Tuning the transverse strain of HfSeS (P2_1/m) by strain along [001] under uniaxial stress

At which strain along [001] under uniaxial stress does the transverse strain of HfSeS (P2_1/m) come to -0.199 %, within 0.040 %? We answer this with calculations using SevenNet-l3i5+D3(BJ) in SevenNet 0.13.0. Runs are possible only at -1.6, -0.8, +0.8 and +1.6 %, and the search therefore stays within this set.

The first run, at +1.6 %, gives -0.379 %. The current value is too low. Since a crystal that is stretched in one direction usually shrinks across it, the search moves to -0.8 %, which gives 0.195 %.

Drawing a straight line through the last two results, we expect the target at about +0.85 %. The run at +0.8 %, the nearest setting, yields -0.188 %. The result meets the target of -0.199 % within the tolerance, so the search stops here.